### Tuning the static permittivity of LiH (rock salt) by biaxial strain in the (001) plane

This memo reports a search for the biaxial strain in the (001) plane at which LiH (rock salt) has a static permittivity of 14.23, to within 0.07. All runs use PBEsol in Quantum ESPRESSO. Only the following settings can be checked: -2, -1, 0, +1 and +2 %.

The first run, at -1 %, gives 14.00. Since the value is too low and the direction is not yet known, a second run was made at -2 %. It gives 13.99. Going the other way, a run at 0 % gives 14.20. Since this is within tolerance, the search ends after three runs.